**Selection of a crystal from crystals of space group R3 by its formation energy**

A formation energy of -1.549 eV/atom, with a tolerance of 0.100 eV/atom, is to be found among 11 crystals of space group R3. Each candidate is calculated separately with PBE in VASP 6.6.1. Values of mean nearest-neighbour distance known from earlier calculations are listed below for each candidate:

```
candidate       mean nearest-neighbour distance (Å)
In8As7P                                        2.64
CoAuSn2                                        2.62
LaSc2GaO6                                      2.07
Mg2NbGeO6                                      1.95
LaRu2BiO6                                      2.12
Ba3Mg2ZnB3O9F3                                 1.77
Sc2RuBiO6                                      2.08
AlB5N6                                         1.60
Ta3Co3RuGe                                     2.52
Li2WSnO6                                       1.96
Nb3CoAgMo3                                     2.55
```

The choice was guided by a trend seen in earlier results for crystals of space group R3: a larger mean nearest-neighbour distance mostly comes with a higher formation energy.

1. The first candidate is In8As7P, for which a formation energy of -0.125 eV/atom is obtained.
2. The value is too high. A candidate with a smaller mean nearest-neighbour distance, LaRu2BiO6 at 2.12 Å, was calculated next and yields -1.535 eV/atom.

This is therefore the crystal that was being looked for, with the target of -1.549 eV/atom met within tolerance.